## Solution: choosing the share of O replaced by N that gives Mg2SiO4 (P-3m1) its wanted gap between filled and empty levels

Question: which share of O replaced by N gives Mg2SiO4 (P-3m1) a gap between filled and empty levels of 0.75 eV, within 0.10 eV? It is answered by runs with PBEsol in VASP. The setting must be one of 0, 3.12, 6.25 and 12.5 %, as no other runs are possible.

Starting at 6.25 %, the result is 0.45 eV. One run cannot tell which way raises the value, so the next is at 0 %. It gives 4.68 eV. Since the target falls between the values at 0 % and 6.25 %, 3.12 % is tried, giving 0.75 eV. Here the result meets the target of 0.75 eV within the tolerance, and the search is finished.